The task: find, among 9 crystals that contain iridium, one with a maximum zone-centre phonon frequency without LO shift of 356.8 cm⁻¹, to within 6.0 cm⁻¹. Each candidate is calculated separately with LDA in GPAW.

From earlier calculations, the mean nearest-neighbour distance of each candidate is known:

\begin{tabular}{lrr}
\hline
candidate & structure & mean nearest-neighbour distance (Å) \\
\hline
Hg2Ir & P4/mmm & 2.72 \\
TiIrSb & half-Heusler & 2.62 \\
AlIr & CsCl type & 2.57 \\
NbIr & P4/mmm & 2.76 \\
LiAl2Ir & Heusler & 2.58 \\
NbAlIr2 & P4/mmm & 2.62 \\
CuIr & P4/mmm & 2.60 \\
Al2CuIr & P-6m2 & 2.54 \\
V3Ir & Pm-3n & 2.42 \\
\hline
\end{tabular}

We use a trend from earlier results. In crystals that contain iridium, the maximum zone-centre phonon frequency without LO shift is mostly lower when the mean nearest-neighbour distance is larger. The first candidate is Hg2Ir. Its maximum zone-centre phonon frequency without LO shift comes out at 194.5 cm⁻¹. Too low. We move to a smaller mean nearest-neighbour distance and pick Al2CuIr, whose mean nearest-neighbour distance is 2.54 Å. This gives 358.6 cm⁻¹. This crystal meets the target of 356.8 cm⁻¹. The search ends after two runs.